# Pressure as a control parameter for the volume per atom of Cs2LiSbI6 (Fm-3m)

At which pressure does Cs2LiSbI6 (Fm-3m) reach a volume per atom of 37.72 Å³, within 0.40 Å³? We determine this by r2SCAN calculations with the unnamed plane-wave code. In this protocol, the allowed settings are fixed to 0, 1.5, 3 and 6 GPa. Intermediate settings cannot be run.

The starting point is 0 GPa, with a result of 43.29 Å³. Known from physics: pressure lowers the volume per atom. With the current value too high, the search moves to 1.5 GPa and obtains 39.97 Å³.

A straight line through the last two runs reaches the target at about 2.5 GPa. The nearest available setting is 3 GPa, which gives 37.75 Å³. This lies within the tolerance around the target of 37.72 Å³, so the search ends after three runs.